Among 14 crystals that contain chlorine, one with a volume per atom of 20.7 Å³ within 0.6 Å³ is the goal. We compute the volume per atom candidate by candidate with r2SCAN in VASP.

The known mean atomic mass of the candidates is collected in the following table.

```json
[
  {"candidate": "YCl3 (P6_3/m)", "mean atomic mass (u)": 48.81},
  {"candidate": "Li6NCl3 (P-3m1)", "mean atomic mass (u)": 16.20},
  {"candidate": "GaSnCl5 (Immm)", "mean atomic mass (u)": 52.24},
  {"candidate": "Cs3P2Br4Cl5 (P1)", "mean atomic mass (u)": 68.40},
  {"candidate": "CsAg2IBrCl (Pmmn)", "mean atomic mass (u)": 98.48},
  {"candidate": "Li8ICl7 (Fm-3m)", "mean atomic mass (u)": 26.91},
  {"candidate": "Na2PbClF6 (Fm-3m)", "mean atomic mass (u)": 40.26},
  {"candidate": "BCl3 (P6_3/m)", "mean atomic mass (u)": 29.29},
  {"candidate": "MgHCl (P6_3/mmc)", "mean atomic mass (u)": 20.25},
  {"candidate": "Rb2InCuCl6 (Fm-3m)", "mean atomic mass (u)": 56.20},
  {"candidate": "Na3YCl6 (R-3)", "mean atomic mass (u)": 37.06},
  {"candidate": "LaYCl6 (P-6)", "mean atomic mass (u)": 55.06},
  {"candidate": "Cs2AgAuBr5Cl (Fmm2)", "mean atomic mass (u)": 100.56},
  {"candidate": "K2SnCl6 (P4/mnc)", "mean atomic mass (u)": 45.51}
]
```

The search draws on a trend among crystals that contain chlorine: in earlier results, those with a higher mean atomic mass mostly show a larger volume per atom.

The search starts with Cs3P2Br4Cl5, whose volume per atom comes out at 32.3 Å³.

The value lies above the target, and MgHCl, with a lower mean atomic mass of 20.25 u, comes next. The calculation yields 19.6 Å³.

A linear estimate calls for a mean atomic mass of about 24.42 u. The nearest candidate still untried is Li8ICl7, at 26.91 u, and its result is 17.9 Å³.

Against expectation, Li8ICl7 lands further from the target. The mean atomic mass alone does not govern the result, so we keep searching. To raise the result, the next candidate is Na2PbClF6, whose mean atomic mass of 40.26 u is higher. It gives 20.9 Å³.

With this result, the search has found the crystal it looks for.